### Band gap of Ca4BiSbO (I4mm) as a function of share of Bi replaced by P

Target: a band gap of 1.35 eV (tolerance 0.01 eV) for Ca4BiSbO (I4mm), adjusted through the share of Bi replaced by P. Method: r2SCAN, VASP 6.6.1. Structural relaxation was carried out beforehand with PBEsol. The computed settings are restricted to 0, 33.3, 66.7 and 100 %.

The search starts at 100 %, with a result of 1.47 eV. A value that is too high at the very end of the range leaves only the settings on one side to be tried, and the search accordingly moved to 33.3 %, where the result was 1.24 eV.

From a straight line through the previous two runs, the target is expected at about 65 %. The next run was therefore made at 66.7 % and gives 1.35 eV. The deviation from the target of 1.35 eV is within the tolerance, and the search ends after three runs.